Among 10 films that contain nitrogen, the one with an ionisation energy of 5.271 eV, within 0.100 eV, was sought. The ionisation energy was calculated for one candidate at a time with PBE in GPAW. The crystal structures had previously been relaxed with PBEsol.

Values of the band gap, obtained in earlier calculations, are available for all candidates and are listed below.

| candidate | crystal structure | film | band gap (eV) |
|---|---|---|---|
| TaNO(100) | C2/m | 12.4 Å | 2.3 |
| Ba9Al2GaN9(0001) | – | 8 Å, Al at the surface | 0.6 |
| Cd3Ge5Pb2N10(11-20) | – | 8 Å, Pb at the surface | 0.5 |
| BN(10-10) | wurtzite | 11.0 Å | 3.8 |
| ScGaN2(010) | Pmc2_1 | 11.8 Å | 1.6 |
| Li4NF(001) | I4_1/a | 4.9 Å | 0.8 |
| GaN(110) | zinc blende | 14.6 Å | 1.7 |
| AlGa2P2N(100) | Imm2 | 3.6 Å | 1.1 |
| Sc2GaN3(10-10) | P-3m1 | 5.4 Å | 2.0 |
| AlGaAsN(11-20) | P3m1 | 7.1 Å | 0.6 |

For films that contain nitrogen, earlier results indicate that the ionisation energy is mostly higher where the band gap is larger. This was taken into account when the candidates were chosen.

For Ba9Al2GaN9(0001), the first candidate, the calculation gave 2.876 eV.

As the value fell short of the target, TaNO(100), whose band gap is larger at 2.3 eV, was calculated next and gave 6.864 eV.

Drawing a straight line through the last two results gives a band gap of about 1.6 eV. Calculation of ScGaN2(010), the nearest remaining candidate at 1.6 eV, yielded 3.802 eV.

According to a linear estimate, a band gap of about 1.9 eV is required. The nearest candidate left is Sc2GaN3(10-10), at 2.0 eV, which gave 5.213 eV.

The result matches the target of 5.271 eV, and the search among the crystals was ended.